**Search for a prescribed band gap among crystals of space group Fm-3m**

Which of 9 crystals of space group Fm-3m has a band gap of 1.168 eV, within 0.030 eV? We calculate the band gap one candidate at a time with vdW-DF in SIESTA 5.4.2. All crystal structures had been relaxed with r2SCAN prior to these calculations. The mean atomic mass, already known, is listed for each candidate:

\begin{tabular}{lr}
\hline
candidate & mean atomic mass (u) \\
\hline
K2TeI6 & 107.5 \\
SrCaSn2Se6 & 83.9 \\
Rb2TeI6 & 117.8 \\
K2NbVO6 & 31.8 \\
Na2NbVO6 & 28.6 \\
Li2NbVO6 & 25.4 \\
Tl2TeI6 & 144.2 \\
NbVAg2O6 & 45.6 \\
Cs2TeI6 & 128.3 \\
\hline
\end{tabular}

Guided by earlier results, in which crystals of space group Fm-3m with a higher mean atomic mass mostly show a larger band gap, the search proceeds accordingly.

First, Rb2TeI6 is calculated: 1.222 eV. This is too high, so a crystal with a lower mean atomic mass follows: K2TeI6 (107.5 u), giving 1.180 eV. This crystal fulfils the requirement, and the search is complete after two runs.